The aim is to identify which of 11 crystals of space group Pm has a density of 4.292 g/cm³, within 0.200 g/cm³. The density is calculated for one candidate at a time with AM05 in SIESTA. For guidance, the mean atomic mass of every candidate, known in advance, is tabulated below.

| candidate | mean atomic mass (u) |
|---|---|
| TaSbO5 | 54.7 |
| Na2PNO6 | 18.7 |
| AlGa7Sb4As4 | 81.4 |
| ZrVW2Si4 | 77.8 |
| ZnBe3SeO3 | 27.4 |
| Mg2Zn2Te2SeS | 68.2 |
| Cs2PNO6 | 40.7 |
| Zn3CdO4 | 46.6 |
| SiGe5P8 | 45.6 |
| K2PNO6 | 21.9 |
| Rb2PNO6 | 31.2 |

In earlier results for crystals of space group Pm, the mean atomic mass and the density mostly rise together: a higher mean atomic mass goes with a higher density. This trend is used in selecting the next candidate.

The search begins with K2PNO6, giving 2.054 g/cm³. As the last result is too low, SiGe5P8, with a higher mean atomic mass (45.6 u), was calculated next and gave 3.354 g/cm³. A straight line through the last two results put the target at a mean atomic mass of about 62.7 u. Of the remaining candidates, Mg2Zn2Te2SeS came nearest (68.2 u) and gave 4.175 g/cm³. This is within the tolerance of the target, so this crystal is the one sought, and the search was ended after three runs.